At which pressure does InN (wurtzite) have a phonon-limited electron mobility at 300 K of 4936.7 cm²/(V s), to within 200.0 cm²/(V s)? Calculations with PBEsol in Quantum ESPRESSO are used to answer this. For the mobility, the bands were fitted to HSE06 in VASP, and the electron–phonon couplings come from a GGA in Quantum ESPRESSO. Runs are possible only at the following settings: 0, 5, 10, 15 and 20 GPa.

At 15 GPa, the first result is 2215.7 cm²/(V s). Since the value is too low and a single run gives no direction, 20 GPa is tried next, with a result of 1748.0 cm²/(V s). Going the other way instead, the run at 10 GPa gives 2855.7 cm²/(V s). Going further in the same direction, the run at 5 GPa gives 3690.3 cm²/(V s). A straight line through the last two runs reaches the target at about -2.5 GPa. The nearest available setting is 0 GPa, which gives 4896.6 cm²/(V s). With this result inside the tolerance, no further runs are needed.